Goal: the biaxial strain in the (001) plane at which the mean nearest-neighbour distance of Ta2NbMo2C5 (I4/mmm) reaches 2.194 Å, within 0.003 Å. Calculations use PBE in VASP. The choice is limited to -3, -2, -1 and 0 %. Runs at other settings are not possible.

At 0 %, the first calculation gives 2.204 Å.

The result is too high. From physics, stretching a crystal usually moves its atoms apart. That points to -1 % as the next setting. -1 % gives 2.192 Å.

This is close enough. The search is complete after two runs.